# Biaxial strain in the (001) plane and the in-plane stress of La2CuPdSb4 (P-4m2)

Target: an in-plane stress of 1.5 GPa within 0.3 GPa for La2CuPdSb4 (P-4m2). Variable: biaxial strain in the (001) plane. Calculations: PBEsol, VASP 6.6.1. Runs can be made only at -3, -1.5, +1.5 and +3 %.

The first run is at +3 % and gives 3.1 GPa. The value is too high. Given that more stretching needs more tensile stress, the appropriate next setting is -1.5 %. The run with -1.5 % gives -1.5 GPa. By a straight line through the last two points, the target lies at about +1.4 %. Next run at +1.5 %, the nearest possible setting, gives 1.5 GPa. The result lies within the tolerance around the target 1.5 GPa. The search stops after three runs.

The following table gives every run above, in chronological order.

| strain (%) | in-plane stress (GPa) |
|---|---|
| 3 | 3.1 |
| -1.5 | -1.5 |
| 1.5 | 1.5 |